For Si4Ge5Pb2C (P3m1), the task is to locate the pressure that gives a lattice parameter c of 24.34 Å, with a tolerance of 0.04 Å. The runs are done with r2SCAN+rVV10 in the unnamed plane-wave code. It is worth keeping in mind that the runs are limited to a fixed set of settings, namely 0, 1.5, 3, 4.5 and 6 GPa.

The search begins at 4.5 GPa, where the value is 24.45 Å. As pressure usually shortens the lattice parameters, and the present value is too high, the search moves towards 6 GPa. With this setting we obtain 24.32 Å. With this value inside the tolerance, the search is complete after two runs.